Locating a crystal with a set formation energy among crystals that contain molybdenum

The formation energy of 11 crystals that contain molybdenum is calculated one candidate at a time, with LDA in SIESTA, until one reaches −3.065 eV/atom within 0.030 eV/atom.

Known mean atomic mass of the candidates:

| candidate | mean atomic mass (u) |
|---|---|
| WMo3Se8 (P-6m2) | 91.95 |
| MoSeS (P-6m2) | 68.99 |
| TiMoCN (Cm) | 42.46 |
| TaNbMo2S8 (P-6m2) | 60.19 |
| W2Mo2Se7S (Pm) | 95.37 |
| WMo2N3 (P-3m1) | 69.63 |
| V3Mo (P4/mmm) | 62.19 |
| Mo4TeSe6S (Pm) | 84.77 |
| CrMo2N3 (P-3m1) | 47.65 |
| Sr4Cr2WMoO12 (I4/mmm) | 46.31 |
| Ta2WMoSi8 (Cmm2) | 72.20 |

Among crystals that contain molybdenum, those with a higher mean atomic mass have mostly had a higher formation energy in earlier results, and the search uses this.

First candidate: MoSeS. Its formation energy comes out as −0.928 eV/atom.

The value lies above the target, so Sr4Cr2WMoO12 is chosen for its lower mean atomic mass, 46.31 u. It yields −3.074 eV/atom.

That is close enough to the target, and this crystal is the one looked for.